The aim was to find, among 10 crystals of space group Fm-3m, a crystal whose mean nearest-neighbour distance is 2.53 Å to within 0.03 Å. Each candidate was calculated separately using PET-MAD-S 1.6 in UPET. Below, the candidates are listed with their mean atomic mass, known in advance.

<table>
<tr><th>candidate</th><th>mean atomic mass (u)</th></tr>
<tr><td>Cs2AuPdF6</td><td>68</td></tr>
<tr><td>Rb2GaAuCl6</td><td>65</td></tr>
<tr><td>Zr6Al16Co7</td><td>48</td></tr>
<tr><td>Cs2PtI6</td><td>136</td></tr>
<tr><td>KZr2BiO6</td><td>53</td></tr>
<tr><td>Cs2RbAgF6</td><td>57</td></tr>
<tr><td>YF3</td><td>36</td></tr>
<tr><td>InMo3</td><td>101</td></tr>
<tr><td>Cs2AuAsCl6</td><td>75</td></tr>
<tr><td>Cs2AgSbBr6</td><td>97</td></tr>
</table>

For crystals of space group Fm-3m, previous results indicate that the mean atomic mass and the mean nearest-neighbour distance tend to rise together: where the mean atomic mass is higher, the mean nearest-neighbour distance is mostly larger as well. This informs the order of candidates.

1. The calculation for Cs2AgSbBr6, the first candidate, gives 3.04 Å.
2. That is too high, so the next candidate should have a lower mean atomic mass: Zr6Al16Co7, at 48 u. It gave 2.53 Å.

That matches the target of 2.53 Å, so this crystal is the one looked for.